**Crystals of space group Cc screened for a given mean nearest-neighbour distance**

Among 11 crystals of space group Cc, one with a mean nearest-neighbour distance of 1.8014 Å, within 0.0300 Å, was sought. Each candidate was calculated in turn with PET-OMAD-S in UPET 0.3.1.

The table below lists the known mean atomic mass of each candidate.

| candidate | mean atomic mass (u) |
|---|---|
| HfSnO4 | 60 |
| ScAl3N4 | 23 |
| Si2GeN4 | 26 |
| ZnCd3HgSe5 | 100 |
| SiO2 | 20 |
| AgHgAsS3 | 80 |
| CuGe2As3 | 72 |
| GaInS3 | 56 |
| Zn3CdHgTe5 | 115 |
| TiSi2N4 | 23 |
| SiGeSnN4 | 39 |

For crystals of space group Cc, a higher mean atomic mass had mostly gone with a larger mean nearest-neighbour distance in earlier results, and this was used to decide which candidate to try.

1. First, ZnCd3HgSe5 was calculated: 2.5392 Å.
2. Being too high, the result pointed to a lower mean atomic mass. Si2GeN4 (26 u) was calculated next and gave 1.7543 Å.
3. The result was too low. Next came SiGeSnN4, with a higher mean atomic mass of 39 u, which gave 1.8003 Å.

That result was within the tolerance, and the search among the crystals ended with this one.